For Nb2AlN (P6_3/mmc), I look for the biaxial strain in the (10-10) plane at which the in-plane stress comes to -6.60 GPa, within 0.80 GPa, using r2SCAN in the unnamed code. Keep in mind that the setup allows -2.4, -1.2, +1.2 and +2.4 % and nothing else.

At -2.4 %, the first run comes out at -8.65 GPa. The value so far is too low. Since more stretching needs more tensile stress, I move to -1.2 %, which gives -4.46 GPa. Although -6.60 GPa falls between the results for the neighbouring settings -2.4 % and -1.2 %, neither of them comes within the tolerance, so the search ends without a match. Of the two, -2.4 % comes closest with -8.65 GPa, and interpolating linearly between them puts the target near -1.8 %.